We looked for a crystal with a defect formation energy of 1.94 eV, give or take 0.06 eV, among 12 tin vacancies. Candidates were calculated one by one with PBEsol in GPAW 26.7.0. The table below lists the outward shift of the neighbours of each candidate, as found in earlier calculations.

```
candidate,crystal structure,defect,mean outward shift of neighbours (Å)
Ge6SnC,P3m1,"Sn vacancy, cell of 31 atoms",0.37
Ge3Sn,R3m,"Sn vacancy, cell of 27 atoms",-0.58
Si7Sn,Pm,"Sn vacancy, −1% biaxial strain in the (001) plane, cell of 31 atoms",-0.48
Ge5Sn3,R3m,"Sn vacancy (site 1 of 3), cell of 31 atoms",-0.49
Si5Ge3Sn2,Cm,"Sn vacancy (next to 4 Ge), cell of 29 atoms",-0.47
Ge7Sn,P3m1,"Sn vacancy, cell of 31 atoms",-0.54
SiGe7Sn4,P3m1,"Sn vacancy (site 2 of 4), cell of 35 atoms",-0.64
Si5Sn3,Cmm2,"Sn vacancy (next to 3 Si and 1 Sn), cell of 31 atoms",-0.43
Si5Sn,P2_1/m,"Sn vacancy, cell of 23 atoms",-0.57
Si2GeSn,Pmm2,"Sn vacancy (site 1 of 2), cell of 23 atoms",-0.77
Si4Ge3Sn,Pmm2,"Sn vacancy, cell of 31 atoms",-0.45
Cs2SnI3Cl3,R3m,"Sn vacancy, cell of 35 atoms",0.41
```

Earlier results for tin vacancies show that those with a larger outward shift of the neighbours mostly have a higher defect formation energy. This helps decide which candidate to try next.

First up is the Sn vacancy in Si4Ge3Sn. Its defect formation energy comes out at 2.71 eV. The result is above the target, so the next candidate should have a smaller outward shift of the neighbours. The Sn vacancy in SiGe7Sn4, with -0.64 Å, comes out at 1.75 eV. A linear estimate from the last two results points to an outward shift of the neighbours of about -0.60 Å. The closest remaining candidate is the Sn vacancy in Ge3Sn, at -0.58 Å, and it gives 1.97 eV. With 1.97 eV, the Sn vacancy in Ge3Sn reaches the target. It took three runs.